## Looking for a target band gap among crystals that contain caesium

Out of 13 crystals that contain caesium, we want the one with a band gap of 1.2 eV, give or take 0.2 eV. Each candidate gets its own HSE06 run in VASP. Structures first, then these numbers. The structures were relaxed with PBE. We don't have to calculate the mean atomic mass. It's already known for every candidate:

```
candidate,structure,mean atomic mass (u)
CsNaTe,P4/nmm,94.50
Cs2CuAsBr6,Fm-3m,88.37
CsGaS2,C2/c,66.69
CsNaS,P4/nmm,62.65
Cs2Ga2Cl3F3,R3m,56.86
CsCuCl2,Cmcm,66.84
CsRbSn2Br6,P4/mmm,93.52
CsCaBr3,cubic perovskite,82.54
CsRbMg2Cl6,P-6m2,47.97
CsKPdBr4,Pmmm,85.43
Cs4HI2F,Cmmm,100.68
CsH,CsCl type,66.96
Cs2Au2I3Cl3,Fmm2,114.68
```

In crystals that contain caesium, earlier results link the two the other way round. A higher mean atomic mass mostly means a smaller band gap. We let that steer the choice.

Let's begin with CsNaS. We get 3.4 eV. That's above the target. We go for a higher mean atomic mass: Cs2CuAsBr6, with 88.37 u. Result: 1.1 eV. This crystal fits. The search ends here.